Using LDA in Quantum ESPRESSO, the density of states near the Fermi level was calculated for one candidate at a time, to find which of 13 crystals that contain tungsten reaches 0.267 states/eV per atom, within 0.020 states/eV per atom. The crystal structures were relaxed beforehand with PBEsol, a different method from the one used for the values here.

For each candidate the mean atomic mass is already known. It is listed here.

<table>
<tr><th>candidate</th><th>mean atomic mass (u)</th></tr>
<tr><td>WAs2 (I4/mmm)</td><td>111.23</td></tr>
<tr><td>NbWSi4 (Cmmm)</td><td>64.85</td></tr>
<tr><td>WMo (Imma)</td><td>139.90</td></tr>
<tr><td>VWSi4 (Cmmm)</td><td>57.85</td></tr>
<tr><td>Ba2CoWO6 (Fm-3m)</td><td>61.34</td></tr>
<tr><td>TiWO4 (I-4m2)</td><td>49.28</td></tr>
<tr><td>CuW (Pmma)</td><td>123.69</td></tr>
<tr><td>WMo2 (Fmmm)</td><td>125.25</td></tr>
<tr><td>WN (zinc blende)</td><td>98.92</td></tr>
<tr><td>TaWSi4 (Cmmm)</td><td>79.52</td></tr>
<tr><td>InWO2 (R-3m)</td><td>82.66</td></tr>
<tr><td>IrW (Pmma)</td><td>188.03</td></tr>
<tr><td>Ti4WC5 (R-3m)</td><td>43.54</td></tr>
</table>

Among crystals that contain tungsten, a higher mean atomic mass has mostly gone with a higher density of states near the Fermi level in earlier results, and the search uses this.

Starting with WMo, the calculated density of states near the Fermi level is 0.534 states/eV per atom. The result lies above the target. We therefore moved to a lower mean atomic mass and tried InWO2 (82.66 u), which gives 0.387 states/eV per atom. Since the value is too high, the next candidate should have a lower mean atomic mass. That is VWSi4, at 57.85 u, and it yields 0.326 states/eV per atom. Too high, so we looked for a lower mean atomic mass. The choice is Ti4WC5, whose mean atomic mass is 43.54 u, and the result is 0.249 states/eV per atom. The search is finished: this is the crystal that was sought, found after four runs.